## Selecting from crystals that contain indium by minimum direct gap

Which of 13 crystals that contain indium has a minimum direct gap of 0.724 eV, within 0.090 eV? To answer this, we calculate the minimum direct gap with PBE+D3 in Quantum ESPRESSO, one candidate at a time. The crystal structures were relaxed beforehand with PBE, a different method from the one used for these values.

For each candidate we already know the mean atomic mass, as the following table shows.

```
candidate    structure  mean atomic mass (u)
Ga2InBiO6           R3                 55.92
GaIn5P6           P3m1                 69.14
Al4In4SbAs7         Pm                 75.84
Al2GaInO6           R3                 33.45
GaInN2            P3m1                 53.14
Al2GaInN4           Pm                 36.82
AlGaInP3          Imm2                 50.74
GaIn2N3         Cmc2_1                 56.90
AlGaInAs3         Imm2                 72.72
GaInP2           P-4m2                 61.62
AlIn5N6             R3                 57.09
BaIn2SbP        P6_3mc                103.94
InAlSb2            R3m                 96.33
```

For crystals that contain indium, a higher mean atomic mass has mostly gone together with a smaller minimum direct gap in earlier results. We use this to decide which candidate to try.

First we calculate Ga2InBiO6 and obtain 2.502 eV. Too high. InAlSb2, with a higher mean atomic mass of 96.33 u, comes next. It yields 0.171 eV. That is too low, so the next candidate should have a lower mean atomic mass: Al4In4SbAs7, at 75.84 u. It gives 0.273 eV. As the value falls short of the target, a crystal with a lower mean atomic mass is chosen next. This is GaIn5P6, at 69.14 u, and the result is 0.352 eV. Below the target: a lower mean atomic mass is needed, and GaInP2, at 61.62 u, gives 0.747 eV. That is close enough to 0.724 eV, and the search ends with this crystal.